# Search over strain along [010] under uniaxial stress for a chosen volume per atom of PdTeSe (C2/m)

I want the strain along [010] under uniaxial stress that brings the volume per atom of PdTeSe (C2/m) to 22.72 Å³, within 0.01 Å³, and I find it through PBE calculations in VASP. Calculations can be run at -1.5, -0.75, 0, +0.75 and +1.5 %, but not at values in between or beyond these.

Starting at 0 %, I get 22.78 Å³.
At this point the result was too high. It is known that stretching a crystal usually gives it more volume, so the next run used -0.75 % and gave 22.73 Å³.
With that, the target is met and no further runs are needed.